Calculations with PBEsol in Quantum ESPRESSO were used to find the pressure at which the density of TiCu (P4/nmm) is 6.88 g/cm³, within 0.03 g/cm³. There are no runs outside 0, 4, 8 and 16 GPa, so intermediate settings cannot be checked.

The initial calculation at 16 GPa gives 7.34 g/cm³.

The last value is too high, and pressure raises the density. The next setting is therefore 4 GPa, with a result of 6.88 g/cm³.

The target was 6.88 g/cm³, and this result is within the tolerance, which ends the search.